The target is a lattice parameter a of 3.2981 Å for TaWMoP3 (Amm2), within 0.0050 Å. I varied the share of P replaced by As and calculated each setting with LDA in GPAW. At the moment the only settings I can compute are 0, 33.3, 66.7, 83.3 and 100 %.

Starting at 33.3 %, I got 3.2464 Å.

The value is below the target. With a single run the direction is unclear, so I tried 83.3 %. That gives 3.2968 Å.

That is within the tolerance, so the search stops here.